Among 10 crystals of space group Cmcm, we look for one with a formation energy of -1.9659 eV/atom, within 0.0700 eV/atom. Each candidate is calculated in turn with PBE in VASP 6.6.1.

The table lists the mean nearest-neighbour distance of every candidate, taken from earlier calculations.

```
candidate   mean nearest-neighbour distance (Å)
MgZr2O5                                   2.037
Zr3AlN                                    2.399
NaPdSi2                                   2.573
TaNb2N3                                   2.212
CsYCdTe2Se                                2.987
K2LiSb                                    3.146
K2AgBi                                    3.238
Ag2S                                      2.443
HfNi                                      2.641
TaFeO4                                    1.879
```

Within crystals of space group Cmcm, earlier results link a larger mean nearest-neighbour distance to a higher formation energy in most cases. This points the search to the next candidate. We begin with NaPdSi2. Its formation energy comes out as -0.2234 eV/atom. Since the value exceeds the target, TaFeO4 follows, with a smaller mean nearest-neighbour distance of 1.879 Å. It yields -1.9963 eV/atom. This result lies within the tolerance, which identifies the crystal being searched for.